## Picking one of the crystals that contain tungsten by its longitudinal speed of sound

We want to find, among 15 crystals that contain tungsten, one whose longitudinal speed of sound is 6.64 km/s to within 0.06 km/s. Each candidate is calculated in turn with PBEsol in Quantum ESPRESSO. Below is the volume per atom of every candidate as obtained in earlier calculations.

\begin{tabular}{lrr}
\hline
candidate & structure & volume per atom (Å³) \\
\hline
WSiC2 & Pmc2\_1 & 10.92 \\
IrW & Pmma & 14.71 \\
VW3 & Fm-3m & 14.97 \\
WSi & CsCl type & 13.91 \\
TaWN & P4/nmm & 12.25 \\
TaNbRuW & F-43m & 15.81 \\
TiRu6W & P4/mmm & 13.85 \\
WSiGe & I4mm & 14.11 \\
CoW2B2 & Immm & 10.07 \\
TaW2Mo & P4/mmm & 15.97 \\
WP & WC type & 14.25 \\
WS3 & ReO3 type & 24.92 \\
CrW3 & Fm-3m & 14.65 \\
WO3 & P4/nmm & 13.94 \\
KW3 & Fm-3m & 17.22 \\
\hline
\end{tabular}

For crystals that contain tungsten, earlier results suggest that the volume per atom and the longitudinal speed of sound mostly move in opposite directions, so those with a larger volume per atom tend to have a lower longitudinal speed of sound. This guides the choice.

For WSi, the first candidate, the calculation yields 5.14 km/s. Below target. The next choice is CoW2B2, with a smaller volume per atom of 10.07 Å³. Its result is 6.72 km/s. From a straight line through the previous two points, the target should correspond to a volume per atom near 10.26 Å³. WSiC2, with 10.92 Å³, is the closest candidate left and comes out at 6.67 km/s. Since the result agrees with the target value, 6.64 km/s, within the tolerance, this is the crystal we wanted.